Which of 8 crystals that contain sodium has a maximum zone-centre phonon frequency without LO shift of 566.5 cm⁻¹, within 30.0 cm⁻¹? The maximum zone-centre phonon frequency without LO shift is calculated for one candidate at a time with MACE-MPA-0 in MACE 0.3.16. Known values of volume per atom, from earlier calculations, are collected in the table below for all candidates.

| candidate | structure | volume per atom (Å³) |
|---|---|---|
| NaGaSe2 | I4/mcm | 24.3 |
| Na4PbO3 | Cc | 18.0 |
| Ba4NaBi3O | I4/mcm | 36.9 |
| NaHF2 | R-3m | 12.7 |
| NaLiTaNbO6 | C2 | 13.5 |
| NaLaHf2Se6 | Amm2 | 28.3 |
| NaPb | P4/mmm | 29.2 |
| Na3TaNb2O9 | Amm2 | 13.0 |

Earlier results for crystals that contain sodium show that those with a larger volume per atom mostly have a lower maximum zone-centre phonon frequency without LO shift. This guides the choice of candidates.

For NaGaSe2, the first candidate, the result is 257.6 cm⁻¹. With the value below the target, Na4PbO3 is tried next for its smaller volume per atom of 18.0 Å³. The result is 504.3 cm⁻¹. Next is NaLiTaNbO6, with a volume per atom of 13.5 Å³, closest among the remaining candidates to the estimate of 16.4 Å³ from a straight line through the last two results. It gives 735.3 cm⁻¹. Search outcome: the results so far and the rule guiding the search indicate that the wanted crystal should have a volume per atom between 13.5 Å³ and 18.0 Å³. None of the untried candidates falls in that range. The closest value found was that of Na4PbO3, at 504.3 cm⁻¹, after three runs.